Finding the share of Mn replaced by Ti that gives MnB2 (P6/mmm) a target mean nearest-neighbour distance

The aim here is to find the share of Mn replaced by Ti at which MnB2 (P6/mmm) has a mean nearest-neighbour distance of 1.9250 Å, within 0.0030 Å, using PBE calculations in VASP. Runs are possible at 0, 33.3, 66.7 and 100 % and at no other setting.

A first calculation at 0 % returns 1.9033 Å.

With the first run at the limit of the range giving too low a value, the remaining settings all lie on one side of it. Of these, 66.7 % is taken next. The result is 1.9265 Å.

That is within the tolerance of the target value, and no further runs are needed.